For Be2Cd2TeS3 (P3m1), we need the thickness of a film with (11-20) faces at which its mean nearest-neighbour distance comes to 2.229 Å within 0.003 Å. We find it with PBE runs in VASP 6.6.1. Runs can only be done at 3.9, 5.9, 7.8 and 9.8 Å.

A first run at 7.8 Å returns 2.274 Å. That is too high, and one run does not show which way to go, so a second run follows at 9.8 Å. It gives 2.287 Å. Turning back to the other side, a run at 5.9 Å returns 2.271 Å. Still short of the target, though in the right direction, we continue to 3.9 Å and get 2.231 Å. That is close enough to the target of 2.229 Å, and the search stops here.

Below is every run from this study, in chronological order.

| thickness (Å) | mean nearest-neighbour distance (Å) |
|---|---|
| 7.8 | 2.274 |
| 9.8 | 2.287 |
| 5.9 | 2.271 |
| 3.9 | 2.231 |